The question for this part of the work was which of 12 crystals of space group P-3m1 reaches a static permittivity of 22.9, within 0.5. We answered it with PBEsol calculations in the unnamed plane-wave code, one candidate after another. Previous calculations provide the minimum direct gap for all candidates, which are summarised in the table that follows.

| candidate | minimum direct gap (eV) |
|---|---|
| Y2O3 | 4.55 |
| Y2CN2O2 | 3.92 |
| MgBe2P2 | 2.68 |
| MgBe2N2 | 5.03 |
| Sr2MgS3 | 3.05 |
| MgBe2As2 | 2.42 |
| Cs5RbF6 | 5.74 |
| SrCd2F6 | 4.05 |
| Ca2ZnO3 | 3.31 |
| CaMg2Sb2 | 1.38 |
| Ba2SrF6 | 6.77 |
| Y2Se3 | 1.51 |

Within crystals of space group P-3m1, earlier results show the minimum direct gap and the static permittivity moving in opposite directions for the most part, with a larger minimum direct gap mostly meaning a lower static permittivity, and this informed the order of the search.

A first calculation, for Y2O3, yielded a static permittivity of 19.5. That was lower than wanted, so the search continued with Ca2ZnO3, which has a smaller minimum direct gap at 3.31 eV. Its result was 22.6. That matches the target of 22.9, and the search was complete.